The aim here is to find the strain along [100] under uniaxial stress at which the Fermi velocity of ZrTiCN (P4/mmm) reaches 6.17 ×10⁵ m/s within 0.01 ×10⁵ m/s, using PBEsol calculations in VASP 6.6.1. Runs are available at -1.5, 0, +1.5 and +3 % and at no other settings, which means the setting in question can only be one of these.

At 0 %, the first value obtained is 6.20 ×10⁵ m/s. As the result is too high and the direction of change is not yet known, the next run is placed at +1.5 %, which yields 6.17 ×10⁵ m/s. This lies within the tolerance, so the search ends here after two runs.